The task is to find, among 11 crystals of three elements, one with a transverse speed of sound of 2.49 km/s, give or take 0.07 km/s. Each candidate is calculated in turn with PBEsol in the unnamed code. The following table shows the volume per atom of each candidate. These values come from earlier calculations.

\begin{tabular}{lrr}
\hline
candidate & structure & volume per atom (Å³) \\
\hline
RbMnF3 & cubic perovskite & 14.89 \\
FeCo3Ge & Cmcm & 11.06 \\
NbAlRh2 & P4/mmm & 14.25 \\
TiV2C & Cmcm & 11.20 \\
La2Br5Cl & Pm & 29.49 \\
Ba2SiO4 & Pnma & 15.62 \\
Hf2Nb4C3 & C2/m & 14.42 \\
Ti2Pb2O5 & P4/mmm & 13.61 \\
CsPbI3 & cubic perovskite & 49.07 \\
ZnGeN2 & R3m & 11.50 \\
NbAl2W5 & P-4m2 & 15.44 \\
\hline
\end{tabular}

The choice of candidates draws on a trend seen in crystals of three elements. There, a larger volume per atom mostly goes with a lower transverse speed of sound.

The search opens with La2Br5Cl. Its transverse speed of sound is 1.82 km/s. The result is too low. The next pick is Ba2SiO4, with a smaller volume per atom of 15.62 Å³. It returns 2.46 km/s. With 2.46 km/s, Ba2SiO4 is the crystal we were looking for. It took two runs to find it.